Finding the biaxial strain in its plane that gives MoSe2 (single layer) a target band gap

This page tracks a search for the biaxial strain in its plane that brings the band gap of MoSe2 (single layer) to 1.172 eV within 0.030 eV, with each run done in tblite 0.8.0 at the GFN1-xTB level. Only the settings -2, -1, 0, +1 and +2 % are available for runs, so the search is limited to these.

At 0 %, the first calculation yields 1.303 eV. The value is too high, and one run cannot show which direction helps, so we add a run at -1 %, giving 1.415 eV.

From a straight line through the previous two points, the target should lie at roughly +1.2 %. Running at the nearest setting, +1 %, gives 1.155 eV. This lies within the tolerance of the target, so the search ends here, after three runs.